Adjusting the strain along [11-20] under uniaxial stress to obtain a chosen volume per atom for Ge2Sb2Te5 (P-3m1)

This study searches for the strain along [11-20] under uniaxial stress that brings the volume per atom of Ge2Sb2Te5 (P-3m1) to 30.26 Å³, to within 0.02 Å³, using rev-vdW-DF2 calculations in Quantum ESPRESSO. Runs can be performed at 0, +1, +2 and +3 %, and at no settings in between.

The search begins at 0 %, with a result of 30.13 Å³. At this point the result is too low. It is known that stretching a crystal usually gives it more volume. This points the search toward +2 %, where the value is 30.37 Å³.

A linear estimate from the last two results places the target near +1.1 %, so the next run is at +1 %, the closest available setting. It yields 30.27 Å³. The value is close enough to the target, and the search ends after three runs.